Of 10 crystals that contain aluminium, which reaches a formation energy of −0.3250 eV/atom, within 0.0600 eV/atom? Calculations with PBEsol in VASP answer this, one candidate at a time. Values of the volume per atom, taken from earlier calculations, are listed for all candidates.

```json
[
  {"candidate": "LaAlS3", "structure": "cubic perovskite", "volume per atom (Å³)": 19.7},
  {"candidate": "ScMn2AlAs", "structure": "I4mm", "volume per atom (Å³)": 15.3},
  {"candidate": "Al6CoRu3", "structure": "P3m1", "volume per atom (Å³)": 14.8},
  {"candidate": "Sc5AlIn2N8", "structure": "P2", "volume per atom (Å³)": 11.2},
  {"candidate": "AlRuBi2O6", "structure": "P4/mmm", "volume per atom (Å³)": 11.4},
  {"candidate": "Al3Ga", "structure": "Cmmm", "volume per atom (Å³)": 16.4},
  {"candidate": "AlRhIr", "structure": "Pmmm", "volume per atom (Å³)": 16.4},
  {"candidate": "Al6Sb2As3P", "structure": "C2", "volume per atom (Å³)": 24.5},
  {"candidate": "ZrTaAl12WMo", "structure": "Pmm2", "volume per atom (Å³)": 15.6},
  {"candidate": "La6ZnAlC2", "structure": "P4/mmm", "volume per atom (Å³)": 26.9}
]
```

Earlier results for crystals that contain aluminium show that a larger volume per atom mostly goes with a higher formation energy. This guides the choice of candidates. First candidate: AlRhIr. Its formation energy comes out as 0.0256 eV/atom. This is too high, so the next candidate has a smaller volume per atom: Al6CoRu3, with 14.8 Å³. It gives −0.4197 eV/atom. Drawing a straight line through the two most recent results points to a volume per atom of roughly 15.1 Å³. Among the candidates left, ScMn2AlAs lies closest, at 15.3 Å³, and its calculation returned −0.3918 eV/atom. The result lies below the target, so ZrTaAl12WMo is tried next, as its volume per atom is larger (15.6 Å³). It gives −0.3074 eV/atom. This meets the target within the tolerance, so the search ends here with this crystal.